For KH (rock salt), the maximum zone-centre phonon frequency without LO shift is to be brought to 478.1 cm⁻¹, within 0.8 cm⁻¹, by choice of strain along [111] under uniaxial stress. Each run is a calculation with PBEsol in Quantum ESPRESSO. Admissible settings: -2, -1, 0, +1 and +2 %. No intermediate values can be computed.

At 0 %, the first run yields 480.8 cm⁻¹. The value lies above the target. With only one run, the direction is unknown, so +2 % is tried next. It yields 475.8 cm⁻¹. Fitting a straight line to the last two runs gives roughly +1.1 %. The closest setting is +1 %, where the value is 478.1 cm⁻¹. The deviation from the target 478.1 cm⁻¹ is within the tolerance. The search ends here.